## Finding a crystal with a set volume per atom among crystals of space group P-43m

Which of 14 crystals of space group P-43m has a volume per atom of 12.87 Å³, within 0.80 Å³? I calculate the volume per atom one candidate at a time with WC in SIESTA. The mean atomic mass is already known for each candidate, as listed below.

<table>
<tr><th>candidate</th><th>mean atomic mass (u)</th></tr>
<tr><td>Sc3AlN4</td><td>27.2</td></tr>
<tr><td>GaIn3As4</td><td>89.2</td></tr>
<tr><td>In4SbAs3</td><td>100.7</td></tr>
<tr><td>Mg3SbAsP4</td><td>43.7</td></tr>
<tr><td>ZnCd3Se4</td><td>89.8</td></tr>
<tr><td>AlIn3P4</td><td>61.9</td></tr>
<tr><td>CuAg3I4</td><td>111.8</td></tr>
<tr><td>GaAl3N4</td><td>25.8</td></tr>
<tr><td>Si5Ge3</td><td>44.8</td></tr>
<tr><td>Al3InSb4</td><td>85.4</td></tr>
<tr><td>Hg4Se3S</td><td>133.9</td></tr>
<tr><td>Ga3AlN4</td><td>36.5</td></tr>
<tr><td>Mg3As2P4</td><td>38.5</td></tr>
<tr><td>TaCu3Se4</td><td>85.9</td></tr>
</table>

Among crystals of space group P-43m, a higher mean atomic mass has mostly gone with a larger volume per atom in earlier results. This guides which candidate I try next.

1. First, AlIn3P4: 24.45 Å³.
2. The result is above the target. Next is GaAl3N4, whose mean atomic mass is lower at 25.8 u. It gives 10.79 Å³.
3. From a straight line through the two latest results, the target lies near a mean atomic mass of 31.3 u. Sc3AlN4, with 27.2 u, is closest and gives 13.30 Å³.

It matches the target of 12.87 Å³, and I stop after three runs.